Which of the 15 crystals of four elements reaches a minimum direct gap of 3.8 eV, within 0.1 eV? The candidates are calculated in turn with PBE, using SIESTA. Earlier calculations give the mean nearest-neighbour distance for each candidate, as shown below.

| candidate | structure | mean nearest-neighbour distance (Å) |
|---|---|---|
| HfTa2PbSe8 | Cm | 2.50 |
| CaLa4CdSe8 | I-4 | 2.96 |
| MgTi2ZnO6 | Cm | 1.87 |
| AlIn2AsP2 | I-4m2 | 2.52 |
| K6BiSbO8 | P2 | 2.30 |
| HfSi2SnO8 | P2 | 1.85 |
| ZrHfSi2O8 | I-4m2 | 1.73 |
| Sr2ScNbO6 | Amm2 | 2.11 |
| ScAl2GaS6 | R3 | 2.42 |
| Ba2ScTaO6 | Fm-3m | 2.21 |
| Ba2ScNbO6 | P4/mmm | 2.19 |
| Ba2HfTiO6 | Pmm2 | 2.15 |
| Ba2YTaO6 | Fm-3m | 2.23 |
| YAlGaN3 | Cm | 1.98 |
| Ba2VBiO6 | I4/m | 2.14 |

In earlier results for crystals of four elements, the mean nearest-neighbour distance and the minimum direct gap mostly move in opposite directions: a larger mean nearest-neighbour distance goes with a smaller minimum direct gap. This is used to select the next candidate.

The first candidate is CaLa4CdSe8, and its minimum direct gap comes out as 1.3 eV.

The result falls short of the target. The next candidate therefore has a smaller mean nearest-neighbour distance: K6BiSbO8 (2.30 Å), which gives 0.9 eV.

The calculation for K6BiSbO8 does not follow the rule of thumb, since it moved away from the target. The mean nearest-neighbour distance alone is therefore not decisive, and the search continues. Since the value lies below the target, ZrHfSi2O8 follows, with its smaller mean nearest-neighbour distance of 1.73 Å. It yields 4.9 eV.

A straight line through the last two results puts the target at a mean nearest-neighbour distance of about 1.89 Å. Of the remaining candidates, MgTi2ZnO6 comes nearest (1.87 Å), and it gives 3.7 eV.

With this value the target of 3.8 eV is met within the tolerance, and this crystal is taken as the one sought.